To find the thickness of a film with (001) faces that brings the work function of AlMoB (Cmcm) to 4.443 eV (within 0.005 eV), I ran a series of r2SCAN+rVV10 calculations in VASP. The crystal structures come from a prior PBEsol relaxation. The only settings I can do runs at are 6.2, 7.7, 9.3 and 10.8 Å.

I started at 6.2 Å and got 4.508 eV.

With the first run placed at one end of the range of settings and its result too high, all remaining candidates lie on a single side. Among them, 9.3 Å comes next, and it gives 4.440 eV.

Since this is within the tolerance, I ended the search here.